# Memo: share of W replaced by Mo needed to reach a target mean nearest-neighbour distance for WS2 (single layer)

Question: at which share of W replaced by Mo does the mean nearest-neighbour distance of WS2 (single layer) reach 2.4203 Å, within 0.0005 Å? Calculations with PET-OMat-S in UPET are used to answer it. Only the following settings can be checked: 0, 25, 50, 75 and 100 %.

At 75 %, the starting point, the result is 2.4112 Å. Since the value is too low and the direction is not yet known, a second run was made at 25 %. It gives 2.4169 Å. Not far enough yet. At 0 %, one step further, the result is 2.4200 Å. The result meets the target (2.4203 Å) within tolerance. Search complete.